**Progress on adjusting pressure to bring the lattice parameter a of GaAs (zinc blende) to a target value**

At which pressure does GaAs (zinc blende) reach a lattice parameter a of 5.53 Å, within 0.01 Å? We settle this with PBEsol calculations done in Quantum ESPRESSO. We can run the calculation at 0, 2, 4, 6 and 8 GPa, but not at settings between these values.

The first run, at 8 GPa, gives 5.49 Å.
Our current value was too low. Physics helps here: pressure usually shortens the lattice parameters. That fixes the side of the next setting, 4 GPa, and the run there gave 5.57 Å.
Drawing a straight line through the last two results puts the target at roughly 6.0 GPa. The next run was therefore at 6 GPa, the nearest available setting, and gives 5.53 Å.
That meets the target of 5.53 Å within the tolerance, which ends the search after three runs.